### A target longitudinal speed of sound among crystals of three elements

This section searches 14 crystals of three elements for a longitudinal speed of sound of 3.09 km/s, with a tolerance of 0.20 km/s. Each candidate is calculated in turn with PET-OMat-S using UPET 0.3.1. For all candidates, the mean atomic mass is already available, as listed below.

| candidate | structure | mean atomic mass (u) |
|---|---|---|
| HgPbTe2 | P4/mmm | 165.75 |
| CaP2C | R-3m | 28.51 |
| Al4Te3S | Pm-3m | 65.35 |
| Ba2PI | R-3m | 108.13 |
| Si6Ge5Sn | P31m | 54.20 |
| Ta5MoN6 | P-6m2 | 90.40 |
| TaCo2O4 | Imma | 51.83 |
| YSc4N5 | I4/mmm | 33.88 |
| Ga2CoTe4 | P-42m | 101.25 |
| CsHg4As3 | P4/mmm | 145.00 |
| AlIn2Sb3 | Imm2 | 103.65 |
| NiRuSi2 | P4/mmm | 53.98 |
| Zr7HfN8 | P2/m | 58.07 |
| NiCu2Pt | Cm | 95.22 |

For crystals of three elements, earlier results indicate that the mean atomic mass and the longitudinal speed of sound mostly move in opposite directions: a higher mean atomic mass tends to accompany a smaller value of longitudinal speed of sound. The choice of candidates follows this. First, NiRuSi2 is calculated, giving a longitudinal speed of sound of 6.30 km/s. Too high a value calls for a higher mean atomic mass, so Ba2PI (108.13 u) follows. It gives 3.07 km/s. With this result the search for a crystal matching 3.09 km/s is complete.